Out of 13 crystals that contain carbon, which has a minimum direct gap of 8.917 eV, within 0.100 eV? I computed candidates one after another with r2SCAN+D3(BJ) in GPAW. All structures had been relaxed with r2SCAN before these runs.

The mean atomic mass is already known for each candidate:

| candidate | mean atomic mass (u) |
|---|---|
| SiC (P6_3mc) | 20.05 |
| K2SrC2O6 (R-3m) | 25.98 |
| RbCdHCO3 (P-6m2) | 36.98 |
| SiC (wurtzite) | 20.05 |
| Si6GeC5 (P31m) | 25.10 |
| CdAgHCO3 (P-6m2) | 40.19 |
| CO2 (I-42d) | 14.67 |
| Al2CS (P-4m2) | 24.51 |
| KCdHCO3 (P-6m2) | 30.36 |
| SiC (zinc blende) | 20.05 |
| SiC (Cm) | 20.05 |
| K2CaC2O6 (R-3m) | 21.66 |
| Al2CO (P-4m2) | 20.49 |

Going by past results for crystals that contain carbon, those with a higher mean atomic mass mostly show a smaller minimum direct gap, and the candidate is chosen accordingly.

First candidate K2SrC2O6, result 4.530 eV. Fell short. Next, CO2, whose mean atomic mass is lower at 14.67 u, gives 8.907 eV. So this one matches 8.917 eV, and the search ends here.